Search for a target density among crystals of space group R3m

Using PBE in VASP, the density is calculated for candidates from a set of 13 crystals of space group R3m, one after another, until one reaches 7.616 g/cm³ within 0.200 g/cm³.

Before the search, the mean atomic mass of all candidates is known. The values are given below.

| candidate | mean atomic mass (u) |
|---|---|
| BeTe4 | 104 |
| Ti2S | 43 |
| La3Hf2O3 | 103 |
| SnPb3S4 | 109 |
| GaBiSe3 | 103 |
| CaB2 | 21 |
| Ga2PN | 46 |
| CdZnS2 | 60 |
| Be2P | 16 |
| DyMgF | 69 |
| Li5B4 | 9 |
| Rb2Ge | 81 |
| Zn3In4O | 84 |

In earlier results for crystals of space group R3m, those with a higher mean atomic mass mostly had a higher density. The search relies on this trend when choosing candidates.

1. The search begins with Zn3In4O, and the calculation gives 6.574 g/cm³.
2. This is too low, so the next candidate should have a higher mean atomic mass: La3Hf2O3, with 103 u. It gives 7.656 g/cm³.

This is close enough to the target of 7.616 g/cm³, and the search among the crystals ends here.